The question here is the pressure at which the density of FeCo (CsCl type) comes to 8.83 g/cm³, within 0.02 g/cm³. It is answered by calculations with rSCAN in VASP 6.6.1. Calculations can be done at 0, 3, 6 and 12 GPa and at no other setting.

The search begins at 0 GPa, with a result of 8.39 g/cm³.

It is known that pressure raises the density. With the current value too low, the search continues at 6 GPa, which yields 8.63 g/cm³.

A linear estimate from the last two runs puts the target at about 11.0 GPa. The nearest available setting, 12 GPa, gives 8.84 g/cm³.

The result lies close enough to 8.83 g/cm³, so the search stops after three runs.